Looking for the right effective hole mass among crystals of space group Pc

Which of these 12 crystals of space group Pc has an effective hole mass of 3.0 mₑ, within 0.1 mₑ? We find out by calculating effective hole mass for one candidate after another with PBEsol in VASP.

Earlier calculations give us the band gap for each candidate, listed here:

| candidate | band gap (eV) |
|---|---|
| HgPdP4 | 0.3 |
| Zn2SiGeP4 | 1.0 |
| Na2AlGaO4 | 3.3 |
| ScNbO4 | 2.7 |
| BaHg2Si2S7 | 1.9 |
| Li2AlGaSe4 | 2.3 |
| ZnCd2WN4 | 1.5 |
| HgSe2C2 | 1.8 |
| BeAg2SiO4 | 0.9 |
| ZnCd3Se4 | 0.6 |
| Zn2SiGeAs4 | 0.6 |
| ZrSnO4 | 3.0 |

For crystals of space group Pc, a larger band gap has mostly gone with a larger effective hole mass in earlier results, so that's a useful guide here.

The first candidate is ZnCd2WN4, which gives 1.3 mₑ.

This is too low. A crystal with a larger band gap is next. This is ZrSnO4, with a band gap of 3.0 eV. It gives 2.3 mₑ.

Too low. Next is Na2AlGaO4, whose band gap is larger at 3.3 eV, and it gives 3.0 mₑ.

That's within the tolerance of the target, so we have found our crystal.